The question here is which of 12 crystals that contain tin has a Debye temperature of 409.06 K, within 20.00 K, where the Debye temperature is calculated with LDA in CP2K 2026.2 one candidate at a time.

The table below collects the mean nearest-neighbour distance for every candidate, taken from earlier calculations.

| candidate | mean nearest-neighbour distance (Å) |
|---|---|
| CdSnAs2 (P-4m2) | 2.598 |
| Si3Sn2C (P3m1) | 2.190 |
| GeSnSe2 (P4/mmm) | 2.861 |
| GeSnS2 (P4/mmm) | 2.754 |
| GeSnTeSe (R3m) | 2.823 |
| GeSnS2 (Pm) | 2.462 |
| Si3GeSn2 (Imm2) | 2.448 |
| SnSb2Te2Se2 (R-3m) | 2.942 |
| Si3SnC4 (P-43m) | 1.920 |
| Si4GeSnC2 (I-4) | 2.053 |
| TiSn3S8 (R-3m) | 2.477 |
| Sn3PbS4 (Pm-3m) | 2.860 |

To pick candidates, we rely on what earlier results for crystals that contain tin show: those with a larger mean nearest-neighbour distance mostly have a lower Debye temperature. For CdSnAs2, the first candidate, the calculation yields 225.70 K. Below target. A candidate with a smaller mean nearest-neighbour distance is taken: Si3Sn2C, mean nearest-neighbour distance = 2.190 Å, giving 395.29 K. Since the result agrees with the target value, 409.06 K, within the tolerance, this is the crystal we wanted.